Which of the crystals of space group P3m1 has the density we want

I used PET-OMAD-S in UPET to find which of 14 crystals of space group P3m1 reaches a density of 10.765 g/cm³. The tolerance was 0.300 g/cm³, and each run covered one candidate.

The candidates and their known mean atomic mass:

| candidate | mean atomic mass (u) |
|---|---|
| Ga2InBi2Sb | 132 |
| SrGaSnH | 69 |
| Al6Sb2P3N | 43 |
| InBiS2 | 97 |
| Zn2CdHgS4 | 72 |
| AlBPN | 21 |
| AlTlPt4P3I3 | 124 |
| Nb3VC2N2 | 48 |
| TiMoCN | 42 |
| GaIn2BN4 | 46 |
| AuPdSnSb | 136 |
| Sc3Al2BN6 | 24 |
| Cd3HgSe4 | 107 |
| Mg4TeSe2S | 52 |

I went by a trend seen in earlier results for crystals of space group P3m1. Those with a higher mean atomic mass mostly have a higher density.

I started with AlTlPt4P3I3, which gives 9.686 g/cm³. This falls short. AuPdSnSb has a higher mean atomic mass, 136 u, so I tried it next. It gives 10.635 g/cm³. So this is the crystal that meets 10.765 g/cm³.